## Search among crystals that contain oxygen for a chosen minimum direct gap

Among 12 crystals that contain oxygen, one is sought whose minimum direct gap lies within 0.200 eV of 4.868 eV. Candidates are calculated one after the other, using evGW0@PBEsol in VASP. The geometries used here come from an earlier relaxation with HSE06. For all candidates, the mean atomic mass is known in advance. It is listed here.

| candidate | structure | mean atomic mass (u) |
|---|---|---|
| La2MgHfO6 | R-3 | 58 |
| Ba2TaBiO6 | C2/m | 76 |
| LaInAu2O4 | C2/m | 89 |
| Ba2HfTiO6 | P4mm | 60 |
| HfGeN2O | Cc | 59 |
| Na2InH4BrO4 | P4/nmm | 26 |
| Y2CdSiO6 | R-3 | 41 |
| La2MgTiO6 | R-3 | 45 |
| WO3 | P6/mmm | 58 |
| ScAgO2 | P6_3/mmc | 46 |
| Ba2TiSnO6 | P4mm | 54 |
| La2MgGeO6 | R-3 | 47 |

For crystals that contain oxygen, the minimum direct gap mostly falls as the mean atomic mass rises. Earlier results show this. The choice of the next candidate follows it.

The search starts with La2MgHfO6. The result is 8.181 eV. This is too high. A crystal with a higher mean atomic mass is next: LaInAu2O4, with 89 u. It gives 2.752 eV. A linear estimate from the last two results gives a mean atomic mass of about 77 u. The closest remaining candidate is Ba2TaBiO6, at 76 u. The result is 3.677 eV. A straight line through the last two results puts the target at a mean atomic mass of about 59 u. Of the candidates left, HfGeN2O comes nearest, with 59 u. It gives 5.030 eV. The crystal meets the target. No further candidates are needed.